At which biaxial strain in the (111) plane does the density of TaCo2 (cubic Laves) reach 13.77 g/cm³, within 0.02 g/cm³? I ran PBEsol calculations in Quantum ESPRESSO to find out. Calculations were possible at -1, -0.5, 0, +0.5 and +1 %, and at no other settings.

First run at 0 %: 13.59 g/cm³.

The value so far is too low. Since stretching a crystal usually lowers its density, the next run goes to -0.5 %, which gives 13.67 g/cm³.

Drawing a straight line through the last two results puts the target near -1.12 %. I ran the nearest setting, -1 %, and got 13.76 g/cm³.

Good enough. The search ends here, after three runs in total.

Below is the full list of runs, in the order I made them.

```
strain (%)  density (g/cm³)
0                     13.59
-0.5                  13.67
-1                    13.76
```